Calculations with r2SCAN+rVV10 in VASP are used to find the strain along [100] under uniaxial stress that brings the uniaxial stress of MoO3 (Cmcm) to 5.2 GPa, within 0.9 GPa. Calculations can be done at -2, -1, +1 and +2 % and at no other setting.

The search begins at -1 %, with a result of -4.7 GPa. It is known that more stretching needs more tensile stress. With the current value too low, the search continues at +2 %, which yields 9.8 GPa. A straight line through the last two runs reaches the target at about +1.0 %. The nearest setting available is +1 %, which gives 4.9 GPa. This agrees with 5.2 GPa to within the tolerance, and the search is complete.